Searching films that contain magnesium for a target ionisation energy

The task is to find which of 10 films that contain magnesium has an ionisation energy of 4.7 eV, to within 0.1 eV. We work through the candidates one by one. The calculations use PBEsol in SIESTA 5.4.2.

The following table gives the band gap of every candidate, taken from earlier calculations.

```
candidate         crystal structure                    film  band gap (eV)
Mg3ZnO4(010)                   C2/m                   7.5 Å          1.424
MgCdS2(11-20)                  P3m1                   4.1 Å          3.099
Mg2SiO4(010)                   Pbam                   4.4 Å          2.946
Mg2Zn3S5(11-20)                 R3m                   5.8 Å          3.139
MgZnO2(110)                  P4/mmm                   6.3 Å          1.423
Sr2MgH5Cl(10-10)                  –  9 Å, Cl at the surface          2.050
Mg3Se2S(010)                 Cmc2_1                   3.6 Å          3.445
SrMg2Bi2(11-20)               P-3m1                   7.2 Å          0.548
Mg2Cd3Te5(11-20)                R3m                   4.6 Å          2.571
Sr2MgH5I(10-10)                   –   9 Å, I at the surface          1.763
```

I used a trend from earlier results for films that contain magnesium. In these, a larger band gap mostly comes with a higher ionisation energy.

1. We start with Mg2Cd3Te5(11-20). The result is 5.6 eV.
2. Since the result is too high, we look for a smaller band gap. Mg3ZnO4(010) has 1.424 eV. Its result is 4.3 eV.
3. Fitting a straight line to the last two results, we expect the target at a band gap of about 1.777 eV. The best match left is Sr2MgH5I(10-10), with 1.763 eV. This gives 4.9 eV.

The search ends here without a match. From the results so far and the search rule, the wanted crystal should have a band gap between 1.424 eV and 1.763 eV. None of the untried candidates has a band gap in this range. The closest result was that of Sr2MgH5I(10-10), with 4.9 eV.